The aim is to find, among 8 cadmium-doped crystals, one whose substitution energy equals 2.65 eV within 0.05 eV. Candidates are calculated one at a time with PBE+D3(BJ), using CP2K.

Earlier calculations provide the distance to the site's neighbours of each candidate, listed as follows.

| candidate | crystal structure | defect | mean distance to neighbours (Å) |
|---|---|---|---|
| AlGaInP3 | P3m1 | Cd-doped, cell of 36 atoms | 2.5548 |
| In2BiSbTe6 | Cm | Cd-doped, cell of 30 atoms | 3.0192 |
| K3BiO3 | P2_13 | Cd-doped, cell of 28 atoms | 2.1117 |
| Hg2TeS | P3m1 | Cd-doped, cell of 36 atoms | 2.7256 |
| BaHg | CsCl type | Cd-doped, cell of 32 atoms | 3.6385 |
| In3Sb2P | P3m1 | Cd-doped, cell of 24 atoms | 2.7227 |
| GaIn2AsP2 | P3m1 | Cd-doped, cell of 24 atoms | 2.5987 |
| AlCuTe2 | I-42d | Cd-doped, cell of 32 atoms | 2.7878 |

Among cadmium-doped crystals, a larger distance to the site's neighbours mostly goes with a lower substitution energy, according to earlier results. The search uses this trend. For Cd-doped In2BiSbTe6, the first candidate, the substitution energy comes out as 0.27 eV. This is below the target, so a crystal with a smaller distance to the site's neighbours is next: Cd-doped AlGaInP3, with 2.5548 Å. It gives 1.45 eV. To raise the result, we select Cd-doped K3BiO3, with a smaller distance to the site's neighbours of 2.1117 Å. Its value is 2.62 eV. This matches the target of 2.65 eV, so the search ends with this crystal.